I sought the biaxial strain in the (0001) plane at which the mean nearest-neighbour distance of SiC (R3m) reaches 1.8784 Å within 0.0020 Å, using PBE calculations in VASP. Calculations can be carried out only at the following settings: -2.4, -1.2, 0, +1.2 and +2.4 %.

I started the search at 0 %, which gave 1.8953 Å.

The value obtained so far was too high. Since stretching a crystal usually moves its atoms apart, I chose -1.2 % as the next setting, which gave 1.8781 Å.

This lies within the tolerance around the target of 1.8784 Å, so I ended the search after two runs.

From the runs performed, I estimate that exactly 1.8784 Å corresponds to about -1.18 %.